# Mean nearest-neighbour distance as a selection criterion for crystals that contain phosphorus

Among 16 crystals that contain phosphorus, the one with a mean nearest-neighbour distance of 1.793 Å, within 0.040 Å, is sought. The mean nearest-neighbour distance is calculated with LDA in VASP 6.6.1 for one candidate at a time.

The following table gives the known mean atomic mass of every candidate.

| candidate | mean atomic mass (u) |
|---|---|
| SnP (R-3m) | 75 |
| AlGaIn2P4 (P-4m2) | 56 |
| Al2InBP4 (R3m) | 38 |
| AlIn3P4 (P-43m) | 62 |
| Mg2SnPI3 (P4/mmm) | 83 |
| Al2SbP (P-4m2) | 52 |
| Li2Zn2AsP (P-4m2) | 42 |
| B3AsPN (P3m1) | 25 |
| LaRu4P12 (Im-3) | 54 |
| InB3PN3 (Pmm2) | 28 |
| Al2InP3 (I-4m2) | 44 |
| AlP (NiAs type) | 29 |
| Y4P2S3 (P-6m2) | 57 |
| SrMg2P2 (P-3m1) | 40 |
| In3AsPN (P3m1) | 77 |
| Zr3P4 (I-43d) | 57 |

In earlier results for crystals that contain phosphorus, the mean nearest-neighbour distance is mostly larger when the mean atomic mass is higher. The selection of candidates is based on this. For Zr3P4, the first candidate, the calculated mean nearest-neighbour distance is 2.665 Å. The last result exceeds the target. A candidate with a lower mean atomic mass is therefore calculated: B3AsPN (25 u), which yields 1.790 Å. The target is thereby met within the tolerance, and this crystal is taken as the one looked for.